## Worked example: the biaxial strain in the (100) plane at which Si2GeN4 (P2_1/m) reaches a given volume per atom

At what biaxial strain in the (100) plane does the volume per atom of Si2GeN4 (P2_1/m) reach 11.20 Å³, to within 0.01 Å³? We answer this with calculations using PBE in VASP 6.6.1. The calculations can be carried out only at the following settings: -0.5, 0, +0.5 and +1 %.

A first calculation at 0 % yields 11.28 Å³.

As the current value is too high and stretching a crystal usually gives it more volume, the search moves to −0.5 %. This gives 11.20 Å³.

That result is close enough to the target of 11.20 Å³, and the search ends after two runs.